Finding the biaxial strain in the (001) plane that gives SiO2 (C2/c) a desired minimum optical phonon frequency

For SiO2 (C2/c), we searched for the biaxial strain in the (001) plane that brings the minimum optical phonon frequency to 75.74 cm⁻¹, allowing a deviation of 0.40 cm⁻¹, using PBEsol as implemented in the unnamed plane-wave code. Runs are available at -4.5, -3, -1.5 and 0 % and at no other settings.

A first run at -4.5 % returns 84.38 cm⁻¹. Because the first run was already at a limit of the range and came out too high, the remaining choices all fall on one side. -3 % was next in line and produced 83.00 cm⁻¹. The result moved toward the target without reaching it, so the next run goes further, to -1.5 %. It yields 79.63 cm⁻¹. The linear estimate based on the last two runs is about +0.2 %. Running at 0 %, the nearest setting on offer, gives 75.93 cm⁻¹. That result lies within the tolerance, and no further runs were needed. The search took four runs in total.